**Finding a crystal with a chosen ionisation energy among films with (001) faces**

There are 12 films with (001) faces to choose from. The target is an ionisation energy of 5.510 eV, with a tolerance of 0.100 eV. The candidates are calculated one after another with PBE in SIESTA 5.4.2.

For each candidate, the mean nearest-neighbour distance is already known from earlier work. The table shows these values.

```
candidate      crystal structure                    film  mean nearest-neighbour distance (Å)
Ba2SnO4(001)              I4/mmm                  19.9 Å                                2.282
ZrTiO4(001)                 P2/c                   7.6 Å                                1.929
SnO2(001)                      –  8 Å, Sn at the surface                                2.051
TaAlO4(001)                 C2/m                  12.4 Å                                1.883
ScN(001)               rock salt                   9.0 Å                                2.196
CaS(001)               rock salt                   8.5 Å                                2.826
Ti3Se2O4(001)                  –  7 Å, Se at the surface                                2.049
ScAlO3(001)                 C2/m                  11.5 Å                                1.831
CsCl(001)              rock salt                  14.2 Å                                3.483
LiO2(001)                   Pnnm                   5.3 Å                                1.558
MgO(001)               rock salt                  17.0 Å                                2.132
ZrO2(001)               I4_1/amd                  16.2 Å                                2.087
```

We use a trend to guide the search. For films with (001) faces, earlier results link a larger mean nearest-neighbour distance to a lower ionisation energy in most cases.

First, ZrTiO4(001) is calculated. The result is 5.937 eV. This result is too high. So the next candidate should have a larger mean nearest-neighbour distance. I chose ZrO2(001), with a mean nearest-neighbour distance of 2.087 Å. It gives 5.579 eV. The result lies within the tolerance. This crystal is the answer, found after two runs.